# The band gap across crystals of space group P-42m and the search for a desired value

To identify, among 13 crystals of space group P-42m, a crystal with a band gap of 2.542 eV to within 0.090 eV, PBEsol calculations in the unnamed code are carried out for one candidate after another.

From earlier work, the formation energy is available for each of the candidates, and is collected in the following table.

```
candidate,formation energy (eV/atom)
ZnAl2Te4,-0.40
FeCuSe2,-0.11
Si14SnPb,0.12
Al2InBN4,-0.75
InAgO,-0.22
HfSn3O8,-2.08
InAuO,-0.15
InCuO,-0.37
Si14GeSn,0.04
LiTaCu2Se4,-0.64
ScAl2InN4,-1.08
HfTi3O8,-3.14
FeCu3Se2S2,-0.25
```

Which candidate to try is decided with reference to crystals of space group P-42m, for which earlier work shows that a higher formation energy is mostly accompanied by a smaller band gap.

The first candidate is InAgO, whose band gap comes out at 0.000 eV. The value lies below the target, and HfSn3O8, whose formation energy of -2.08 eV/atom is lower, is tried next. The result is 1.749 eV. Of the candidates not yet calculated, HfTi3O8, with a formation energy of -3.14 eV/atom, lies nearest to the linear estimate of -2.92 eV/atom. It gives 2.480 eV. This crystal therefore meets the requirement, and the search is complete.